### A crystal with a chosen estimated Vickers hardness from among crystals that contain arsenic

Which of 15 crystals that contain arsenic has an estimated Vickers hardness of 3.95 GPa, within 0.20 GPa? Calculations with r2SCAN in the unnamed code answer this, one candidate at a time.

For each of the candidates, the volume per atom has been determined in previous calculations. The values are as follows.

```json
[
  {"candidate": "Ga5InAs6 (P3m1)", "volume per atom (Å³)": 23.676},
  {"candidate": "GaAs (zinc blende)", "volume per atom (Å³)": 22.748},
  {"candidate": "Al2Ga2AsP3 (Fmm2)", "volume per atom (Å³)": 20.987},
  {"candidate": "In6Sb3AsP2 (Pmm2)", "volume per atom (Å³)": 30.711},
  {"candidate": "Ga5AsP4 (I-4)", "volume per atom (Å³)": 20.715},
  {"candidate": "Ga2AsP (Pmn2_1)", "volume per atom (Å³)": 21.449},
  {"candidate": "B4SbAsP2 (Cm)", "volume per atom (Å³)": 13.688},
  {"candidate": "In6Sb3As2P (P3m1)", "volume per atom (Å³)": 31.314},
  {"candidate": "GaIn2SbAs2 (P3m1)", "volume per atom (Å³)": 28.701},
  {"candidate": "GaInAs2 (R3m)", "volume per atom (Å³)": 25.613},
  {"candidate": "Ga2SbAs (P-4m2)", "volume per atom (Å³)": 25.722},
  {"candidate": "In6SbAsP4 (C222)", "volume per atom (Å³)": 27.636},
  {"candidate": "GaAs (wurtzite)", "volume per atom (Å³)": 22.747},
  {"candidate": "GaIn5SbAs5 (P3m1)", "volume per atom (Å³)": 28.644},
  {"candidate": "Al2AsP (P3m1)", "volume per atom (Å³)": 21.688}
]
```

Earlier results for crystals that contain arsenic show that those with a larger volume per atom mostly have a lower estimated Vickers hardness. This guides the choice among the candidates.

The search starts with Ga5AsP4, and the result is 8.43 GPa. To bring the result down, a crystal with a larger volume per atom is chosen, namely Ga2SbAs at 25.722 Å³, and it yields 6.00 GPa. On a linear estimate from the last two results, the target corresponds to a volume per atom of roughly 29.946 Å³. The closest remaining candidate is In6Sb3AsP2, at 30.711 Å³, which yields 3.89 GPa. With this value inside the tolerance, the crystal in question has been found.